At what biaxial strain in the (001) plane does NbTeF2 (P4/mmm) reach a mean nearest-neighbour distance of 2.244 Å, within 0.002 Å? I addressed this with a series of MACE-MPA-0 calculations in MACE. Calculations can be carried out only at the following settings: 0, +1.2, +2.4 and +3.6 %.

The first run, at +1.2 %, gave 2.232 Å.

Given that stretching a crystal usually moves its atoms apart, and that the value so far was too low, the appropriate next setting was +2.4 %. At this setting I found 2.243 Å.

With this value inside the tolerance, I stopped the search after two runs in total.